This section looks for the biaxial strain in the (111) plane at which the volume per atom of BaSrTi2O6 (Fm-3m) comes to 12.87 Å³ (to within 0.03 Å³). The calculations use PBE in VASP. The choice of settings is limited to 0, +1, +2 and +3 %, and no further values can be calculated.

A first calculation at 0 % yields 12.70 Å³.

So far the result is too low. Given that stretching a crystal usually gives it more volume, the setting on the side indicated is +2 %, and it yields 13.07 Å³.

Drawing a straight line through the last two results, we expect the target at about +0.9 %. The nearest setting we can use is +1 %. It gives 12.88 Å³.

That is close enough to the target to count, and the search ends here.